**Finding the pressure that gives LiAl (Fd-3m) its target density**

The question for LiAl (Fd-3m) is at which pressure its density reaches 2.2 g/cm³, within 0.1 g/cm³. We answer it with PET-MAD-S 1.6 calculations in UPET 0.3.1. For this study, runs are limited to 0, 4, 8 and 12 GPa, with nothing in between.

At 0 GPa, the first result is 1.8 g/cm³.

So far the result is too low. We know that pressure raises the density, so that points to 8 GPa as the next setting. It gives 2.0 g/cm³.

The last step went the right way but not far enough, so we go further, to 12 GPa. It gives 2.2 g/cm³.

That is inside the tolerance, so the search stops here after three runs.